The search covers 13 films that contain tantalum for a work function of 4.03 eV ± 0.04 eV. Each candidate is calculated separately with PBE in GPAW 26.7.0. The table lists the mean nearest-neighbour distance of every candidate, taken from earlier calculations.

| candidate | crystal structure | film | mean nearest-neighbour distance (Å) |
|---|---|---|---|
| Hf2Ta4V3C9(001) | – | 14 Å, Hf at the surface | 2.144 |
| Ta2C(10-10) | – | 8 Å, Ta at the surface | 2.153 |
| Ta2Al3Ru5(110) | – | 11 Å, Ta at the surface | 2.595 |
| TaS(11-20) | WC type | 4.9 Å | 2.501 |
| Ta3B2(100) | P4/mbm | 12.4 Å | 2.188 |
| TaSiC2(10-10) | P6_3mc | 11.1 Å | 1.931 |
| TiTaNbC3(110) | I4mm | 8.9 Å | 2.121 |
| TaNbAl6(010) | C2/m | 9.6 Å | 2.711 |
| Ta2Ni(101) | I4/mcm | 3.8 Å | 2.519 |
| TaB(001) | rock salt | 4.6 Å | 2.314 |
| TaTe4(110) | P4/mcc | 9.4 Å | 2.855 |
| TaFeN2(11-20) | P-6m2 | 7.4 Å | 2.037 |
| TiTaO4(100) | I-4m2 | 5.9 Å | 1.918 |

For films that contain tantalum, earlier results link a larger mean nearest-neighbour distance to a larger work function in most cases. This trend guides which candidate comes next.

First run: TaFeN2(11-20), giving 4.17 eV.

The value is too high. TaSiC2(10-10), whose mean nearest-neighbour distance is smaller at 1.931 Å, gives 4.02 eV.

With this result inside the tolerance, this crystal is the answer. The search ends.